Among 10 crystals that contain magnesium, I looked for one with a shear modulus of 36.74 GPa within 4.00 GPa, calculating the shear modulus with PBEsol in the unnamed code for one candidate at a time.

Table 1 lists the formation energy of each candidate, taken from earlier calculations.

| candidate | structure | formation energy (eV/atom) |
|---|---|---|
| Mg2VO3 | C2/m | -2.393 |
| Mg2ZrTiO6 | P4/mmm | -2.550 |
| MgFeF4 | Cmmm | -2.665 |
| MgZnSi2O6 | R3 | -2.542 |
| Mg2ZnCdTe4 | P3m1 | -0.589 |
| Mg2Zn2CdO5 | Imm2 | -1.828 |
| BaSrMg4Sb4 | P2/m | -0.773 |
| MgZn5S6 | Pmm2 | -0.922 |
| MgZnCd2Te4 | I-4 | -0.491 |
| Mg3Cu3As4 | P-43m | -0.143 |

Among crystals that contain magnesium, a higher formation energy has in earlier calculations mostly gone together with a lower shear modulus, and I relied on this to choose the next candidate.

I began with MgZnSi2O6 and found a shear modulus of 101.06 GPa. That is too high. Moving to a higher formation energy, I calculated MgZn5S6, whose formation energy is -0.922 eV/atom, and found 30.59 GPa. That is too low. Moving to a lower formation energy, I calculated Mg2Zn2CdO5, whose formation energy is -1.828 eV/atom, and found 34.41 GPa. This crystal is therefore the one I was looking for.